The minimum direct gap was to come to 1.95 eV, within 0.10 eV, for one of 13 crystals that contain gallium. The candidates were calculated singly with PBEsol in Quantum ESPRESSO 7.5. Before these calculations, the structures had been relaxed with PBE.

For all candidates the mean atomic mass was known in advance:

| candidate | structure | mean atomic mass (u) |
|---|---|---|
| Al3GaO6 | R3 | 25 |
| AlGaSbP | R3m | 62 |
| ScGa2InO6 | Cm | 40 |
| AlGaIn2O6 | R3 | 42 |
| GaInP2 | Pmn2_1 | 62 |
| YGaO3 | C2/m | 41 |
| AlGaIn2O6 | P-6m2 | 42 |
| ScGa3O6 | Cm | 35 |
| BaLaGaO4 | I4mm | 59 |
| Al5GaN6 | Cm | 24 |
| AlGa2N3 | P3m1 | 35 |
| Y3AlGa3InN8 | Pm | 46 |
| Ga6P5N | C222 | 49 |

The candidates were ordered using earlier results for crystals that contain gallium: in those, a higher mean atomic mass mostly meant a smaller minimum direct gap.

1. The calculation for ScGa3O6, taken first, gave 2.44 eV.
2. The result was too high. Next came YGaO3, with a higher mean atomic mass of 41 u, which gave 2.78 eV.
3. Against the rule of thumb, YGaO3 took the result further from the target. The mean atomic mass was clearly not the only factor, and the search continued. Since the value exceeded the target, Ga6P5N, with its higher mean atomic mass of 49 u, was taken next, giving 0.67 eV.
4. Being too low, the result pointed to a lower mean atomic mass. AlGaIn2O6 (R3) (42 u) was calculated next and gave 1.91 eV.

This one fell within the tolerance and was taken as the result of the search for 1.95 eV.